Finding the strain along [100] under uniaxial stress that gives Mn2Cu2SbAs (P2_1/m) a target volume per atom

At which strain along [100] under uniaxial stress does the volume per atom of Mn2Cu2SbAs (P2_1/m) reach 15.933 Å³, within 0.010 Å³? I answer this with SevenNet-0 calculations in SevenNet 0.13.0. Runs were possible only at -4.5, -3, -1.5 and 0 %, so the answer is limited to these settings.

I start at 0 %, which gives 15.875 Å³. The first run uses the setting at one end of the range and gives a value that is too low. Only settings on one side remain, so -3 % comes next. It gives 16.001 Å³. A straight line through the last two runs reaches the target at about -1.4 %. The nearest available setting is -1.5 %, which gives 15.926 Å³. It meets the target of 15.933 Å³ within the tolerance, so I made no further runs.